# Finding a crystal with the required maximum zone-centre phonon frequency without LO shift among crystals of space group R-3m

The maximum zone-centre phonon frequency without LO shift is to be 199.79 cm⁻¹, within 40.00 cm⁻¹, for one of 9 crystals of space group R-3m. Candidates are calculated singly with r2SCAN, using GPAW 26.7.0. The following table lists the mean nearest-neighbour distance for each candidate, taken from earlier calculations.

| candidate | mean nearest-neighbour distance (Å) |
|---|---|
| SrSi2 | 2.7206 |
| CaGa2As2 | 2.5846 |
| Sb | 2.9191 |
| Si3Ge | 2.4797 |
| B | 1.7185 |
| TlBiS2 | 2.9354 |
| YTlS2 | 2.8741 |
| Si3Sn | 2.5362 |
| SrP2C | 2.0123 |

In earlier results for crystals of space group R-3m, the mean nearest-neighbour distance and maximum zone-centre phonon frequency without LO shift mostly move in opposite directions, a larger mean nearest-neighbour distance going with a lower maximum zone-centre phonon frequency without LO shift. This shapes the choice.

The first candidate is Si3Sn. Its maximum zone-centre phonon frequency without LO shift comes out at 499.29 cm⁻¹.

Too high, so Sb is tried next, with its larger mean nearest-neighbour distance of 2.9191 Å. Result: 156.29 cm⁻¹.

A straight line through the last two results puts the target at a mean nearest-neighbour distance of about 2.8705 Å. Of those left, YTlS2 is nearest (2.8741 Å) and gives 271.29 cm⁻¹.

After three runs, the search ends without a match. The results and the guiding rule place the wanted mean nearest-neighbour distance between 2.8741 Å and 2.9191 Å, but no remaining candidate lies within these bounds. Closest was Sb, with 156.29 cm⁻¹.